Selecting a crystal with a set maximum zone-centre phonon frequency without LO shift from crystals that contain potassium

Goal: a maximum zone-centre phonon frequency without LO shift of 845.1 cm⁻¹, within 30.0 cm⁻¹, among 11 crystals that contain potassium. One candidate per run, calculated with SevenNet-l3i5 in SevenNet. The table lists the bulk modulus for each candidate, taken from earlier calculations.

```json
[
  {"candidate": "KAgMo2C2", "structure": "P-6m2", "bulk modulus (GPa)": 94.8},
  {"candidate": "KNaTa2O6", "structure": "P4/mmm", "bulk modulus (GPa)": 189.4},
  {"candidate": "KRu2BiO6", "structure": "Imm2", "bulk modulus (GPa)": 153.1},
  {"candidate": "K5AgSe3", "structure": "P-62m", "bulk modulus (GPa)": 20.0},
  {"candidate": "KInSe2", "structure": "R-3m", "bulk modulus (GPa)": 33.4},
  {"candidate": "K2TaSbO6", "structure": "Fm-3m", "bulk modulus (GPa)": 176.5},
  {"candidate": "KAlRu2O6", "structure": "Imm2", "bulk modulus (GPa)": 188.4},
  {"candidate": "KNa2Te3", "structure": "P-62m", "bulk modulus (GPa)": 20.3},
  {"candidate": "KNb2BiO6", "structure": "P4/mmm", "bulk modulus (GPa)": 155.1},
  {"candidate": "KPbF3", "structure": "cubic perovskite", "bulk modulus (GPa)": 42.3},
  {"candidate": "KGdSeO", "structure": "R3m", "bulk modulus (GPa)": 44.1}
]
```

Earlier results for crystals that contain potassium indicate that those with a higher bulk modulus mostly have a higher maximum zone-centre phonon frequency without LO shift, and the search uses this.

First, KNa2Te3 is calculated. Its maximum zone-centre phonon frequency without LO shift is 128.8 cm⁻¹.

To raise the result, KNaTa2O6 is tried, with a higher bulk modulus of 189.4 GPa. It gives 835.5 cm⁻¹.

The crystal therefore meets the target 845.1 cm⁻¹, which completes the search.